Which of 11 single layers has an ionisation energy of 6.349 eV, within 0.090 eV? The ionisation energy is calculated with rSCAN in VASP, one candidate at a time. Relaxation of the structures was done earlier, using r2SCAN. Known values of the band gap, from earlier calculations, are listed for each candidate below.

| candidate | band gap (eV) |
|---|---|
| ZrSn2Se6 | 0.611 |
| ScTeCl | 2.308 |
| ZrSn2S6 | 1.323 |
| Bi2Sb4Te9 | 0.905 |
| ZnPbCl6 | 2.112 |
| BiSbBr2O2 | 2.100 |
| Bi2Sb4Se9 | 0.752 |
| ZnSiCl6 | 4.376 |
| SbBrO | 2.019 |
| Zn3SiPb2Cl18 | 1.836 |
| ZrSn2Se5S | 0.703 |

Earlier results for single layers show that those with a larger band gap mostly have a higher ionisation energy. This guides the choice of the next candidate.

ZrSn2S6 is calculated first. The result is 7.045 eV. Too high. The search moves to a smaller band gap and takes ZrSn2Se6 (0.611 eV). Its result is 6.289 eV. That matches the target of 6.349 eV, so this is the crystal sought. The search stops here.